### BP (zinc blende): density against biaxial strain in the (110) plane

We seek the biaxial strain in the (110) plane at which BP (zinc blende) has a density of 3.07 g/cm³, to within 0.01 g/cm³. The density is calculated with PBEsol using VASP 6.6.1. Consider only -2.4, -1.2, 0, +1.2 and +2.4 %, since runs at any other setting are not possible here.

We begin at 0 % and obtain 3.00 g/cm³.

The value so far is too low. Since stretching a crystal usually lowers its density, the next setting is −2.4 %. It gives 3.13 g/cm³.

The line through the two most recent results meets the target at roughly −1.3 %. Rounded to an available setting, this is −1.2 %, giving 3.07 g/cm³.

The value is accepted. In total, three runs were made.